The task is to find a crystal with a mean nearest-neighbour distance of 2.3847 Å, within 0.0300 Å, among 10 crystals of space group Cm. Calculations run one by one with PBEsol in VASP. Candidates and their known mean atomic mass:

```
candidate    mean atomic mass (u)
Al3Ga2InSb6                 88.81
Si8Sn3C                     49.40
Al5InP3N3                   32.06
Y3Al2InN6                   43.30
Sn2Pb3Se3S2                116.01
Cu2TeS                      71.69
Sc3GaIn2N6                  43.19
Hf4TaNb2C7                  83.20
LaLu5Al2O12                 62.99
Zn3CuO4                     40.46
```

Among crystals of space group Cm, a higher mean atomic mass mostly goes with a larger mean nearest-neighbour distance. This is known from earlier results. The search uses it to pick candidates. Candidate 1 is Al3Ga2InSb6. The calculated mean nearest-neighbour distance is 2.6657 Å. The result is above the target. LaLu5Al2O12 has a lower mean atomic mass (62.99 u) and is tried next. It gives 1.9766 Å. Linear estimate: mean atomic mass about 78.28 u. Closest left: Hf4TaNb2C7, at 83.20 u. Value: 2.2459 Å. End of search. The mean atomic mass of the wanted crystal should be between 83.20 u and 88.81 u. That estimate rests on the results and on the search rule. No untried candidate falls in this range. The closest result came from Hf4TaNb2C7: 2.2459 Å. Total: three runs.